Using PBEsol in GPAW 26.7.0, we look for the biaxial strain in the (0001) plane that gives FeCoSi4 (R-3m) an in-plane stress of 3.112 GPa, within 0.600 GPa. Calculations are available only at the following settings: -2.4, -1.2, +1.2 and +2.4 %.

Starting at +2.4 %, we find 6.720 GPa.
The value so far is too high. Since more stretching needs more tensile stress, the next setting lies on the side that corrects this, and it is -1.2 %. It gives -2.973 GPa.
The last two runs, joined by a straight line, point to roughly +1.1 %. At +1.2 %, the nearest available setting, the result is 3.277 GPa.
With this result inside the tolerance, the search is complete. It took three runs.